The target is a volume per atom of 20.245 Å³ for ZnAg2GeS4 (I-4), within 0.020 Å³, and the setting to find is the biaxial strain in the (001) plane. The runs used LDA in VASP 6.6.1. The setup allows runs at -1.5, -0.75, 0, +0.75 and +1.5 % and at no other settings.

Starting at +1.5 % gives 20.371 Å³. The value so far is too high. Since stretching a crystal usually gives it more volume, the next run was +0.75 %, which gave 20.305 Å³. A straight line through the last two runs reaches the target at about +0.07 %. The nearest available setting is 0 %, which gives 20.232 Å³. That is within the tolerance of the target, so the search ends here.